Tuning the volume per atom of Ni2Si (Pnma) by varying the biaxial strain in the (001) plane

At what biaxial strain in the (001) plane does the volume per atom of Ni2Si (Pnma) reach 10.46 Å³, to within 0.03 Å³? We answer this with calculations using PBEsol in VASP 6.6.1. Calculations can only be run at the following settings: -3, -1.5, 0, +1.5 and +3 %.

The first calculation is made at 0 % and gives 10.62 Å³.
Our value is too high. It is known that stretching a crystal usually gives it more volume, so the search continues with -1.5 %. This gives 10.46 Å³.
This is within the tolerance, so the search stops here.